## Density across crystals of space group R-3m: a screening study

One candidate at a time, the density of 9 crystals of space group R-3m is calculated with PBEsol in VASP until one lies within 0.50 g/cm³ of 9.45 g/cm³.

The following table gives the mean atomic mass of each candidate, which is already known.

```
candidate   mean atomic mass (u)
W4Mo                      166.26
LiCu                       35.24
AlGa3Ag4O8                 49.73
SnSb3                     121.00
Ir                        192.22
NaBiTe2                   121.79
AuSbO2                     87.68
Y6ScInN8                   50.33
Hg6As3P                   145.93
```

Among crystals of space group R-3m, a higher mean atomic mass has mostly gone with a higher density in earlier results. The choice of candidates follows this trend.

First in line is SnSb3, whose density is 6.92 g/cm³. Since the result is below the target, the next candidate has a higher mean atomic mass. The choice is Hg6As3P (145.93 u), which gives 9.41 g/cm³. Thus the crystal being looked for is found after two runs.